We want to find the biaxial strain in the (001) plane at which AlN (rock salt) has a volume per atom of 8.373 Å³, allowing 0.008 Å³ either way. Each run is a calculation with PBEsol in VASP 6.6.1. Runs are available at -0.5, 0, +0.5 and +1 % and at no other settings.

To begin, we try 0 %. The result is 8.272 Å³. A value that is too low can be corrected with some basic physics: stretching a crystal usually gives it more volume. So we move to +0.5 %. This gives 8.325 Å³. A straight line through the last two runs reaches the target at about +0.95 %. The nearest available setting is +1 %, which gives 8.378 Å³. That is within the tolerance, and no further runs are needed.

The table below lists every run described above, in the order in which it was made.

```
strain (%)  volume per atom (Å³)
0                          8.272
0.5                        8.325
1                          8.378
```